The task in this entry is to find the pressure at which the lattice parameter c of TiSi2 (Fddd) comes to 8.5307 Å, with a tolerance of 0.0020 Å. I use SevenNet-l3i5 in SevenNet 0.13.0. I can only run calculations at the following settings: 0, 1.5, 3 and 4.5 GPa.

At 0 GPa the result is 8.5641 Å. Because pressure usually shortens the lattice parameters, a value that is too high tells me which side to search. I choose 1.5 GPa and obtain 8.5462 Å. From the last two runs, a straight line points to about 2.8 GPa. At 3 GPa, the nearest available setting, the result is 8.5294 Å. With this value inside the tolerance, the search is complete after three runs.